To find the biaxial strain in the (010) plane that brings the volume per atom of W3MoO12 (Pmmm) to 14.51 Å³ within 0.03 Å³, a series of vdW-DF calculations was run in SIESTA 5.4.2. Calculations are, however, available only at -1.6, -0.8, 0, +0.8 and +1.6 %, so the answer must be drawn from these settings alone.

We begin at 0 %, which gives 14.24 Å³. Because stretching a crystal usually gives it more volume, a value that is too low indicates which side of the range to explore. The next run, at +0.8 %, yields 14.37 Å³. Taking the last two results to lie on a straight line gives an estimate of about +1.66 %, and the run is made at the nearest available setting, +1.6 %. It gives 14.52 Å³. The search ends at +1.6 %, which gives 14.52 Å³ and thus meets the target of 14.51 Å³. It required three runs.

The runs described above are listed in the table below, in the order in which they were carried out.

| strain (%) | volume per atom (Å³) |
|---|---|
| 0 | 14.24 |
| 0.8 | 14.37 |
| 1.6 | 14.52 |